For LiCoO2 (R-3m) I look for the share of Co replaced by In at which the mean nearest-neighbour distance comes to 1.97 Å, within 0.01 Å, using PBEsol calculations in VASP. I can only run the calculation at 0, 33.3, 66.7 and 100 %, so I will restrict the search to these settings.

I begin at 100 %, which gives 2.21 Å. My first run used a setting at one end of the range, and the value came out too high. That leaves settings on one side only, so I try 66.7 % next, which gives 2.01 Å. That moved in the right direction, though not far enough. The next run is at 33.3 %, further on, and gives 1.97 Å. This is close enough to the target of 1.97 Å, and the search ends after three runs.